The aim is to identify, among 12 crystals of space group Pmmm, one with a Fermi velocity of 2.315 ×10⁵ m/s within 0.200 ×10⁵ m/s. The candidates are calculated one after the other with PBEsol in SIESTA.

The volume per atom of each candidate is known from earlier calculations and is listed in the table below.

```
candidate,volume per atom (Å³)
ScVH2,10.053
Ni3Pd,11.525
TiPtSi2,13.999
NbPtSi2,14.430
TaW2Mo,16.031
NiPdPtRu,13.381
ScTaH2,11.159
ZrWSi2,15.797
ScNbH2,11.310
TiVSi2,13.436
Cu3Pt,12.326
FeCoNiPt,11.951
```

Earlier results for crystals of space group Pmmm show that those with a larger volume per atom mostly have a higher Fermi velocity. This is used to guide the choice of candidates.

1. The first candidate is ZrWSi2, for which a Fermi velocity of 5.434 ×10⁵ m/s is obtained.
2. To lower the result, a crystal with a smaller volume per atom is required, and FeCoNiPt, with 11.951 Å³, is selected. It gives 3.379 ×10⁵ m/s.
3. Since the value exceeds the target, a candidate with a smaller volume per atom is chosen, namely ScTaH2 (11.159 Å³). The calculation yields 3.438 ×10⁵ m/s.
4. Against the expectation from the rule of thumb, the value for ScTaH2 lies further from the target. It follows that the volume per atom is not all that matters, and further candidates are examined. A crystal with a smaller volume per atom is needed because the last value is too high. The choice falls on ScVH2 (volume per atom 10.053 Å³), which gives 2.471 ×10⁵ m/s.

The target of 2.315 ×10⁵ m/s is met within the tolerance, and the search among the crystals ends here.